### The strain along [1-100] under uniaxial stress needed for a chosen mean nearest-neighbour distance in VMoS4 (P-6m2)

Target: a mean nearest-neighbour distance of 2.3693 Å for VMoS4 (P-6m2), with a tolerance of 0.0002 Å. We vary the strain along [1-100] under uniaxial stress and calculate each case with PBE+D3(BJ) in VASP. The available runs are at -1, 0, +1 and +2 % only.

The first run, at 0 %, gives 2.3688 Å.

We are too low at the moment. We know that stretching a crystal usually moves its atoms apart. That points to +2 %, which gives 2.3697 Å.

The linear estimate from the last two runs is about +1.1 %. The nearest setting we can use is +1 %: 2.3692 Å.

That is within the tolerance, so the search stops here.

Laid out in one table, in the order they were done, the runs look like this:

```
strain (%),mean nearest-neighbour distance (Å)
0,2.3688
2,2.3697
1,2.3692
```